The biaxial strain in the (0001) plane is varied until the mean nearest-neighbour distance of BiSb3Te4Se2 (R3m) lies within 0.002 Å of 2.960 Å. The mean nearest-neighbour distance is obtained with LDA in CP2K 2026.2. Only the settings -4.5, -3, -1.5 and 0 % are available for calculation.

Starting at 0 %, the result is 2.987 Å. The search has so far given a value that is too high. We used the fact that stretching a crystal usually moves its atoms apart to choose the next setting. That setting is −3 %. The result is 2.959 Å. The target is met within the tolerance. The search ends with this run. Exactly 2.960 Å corresponds to about −2.89 % when interpolated between the runs.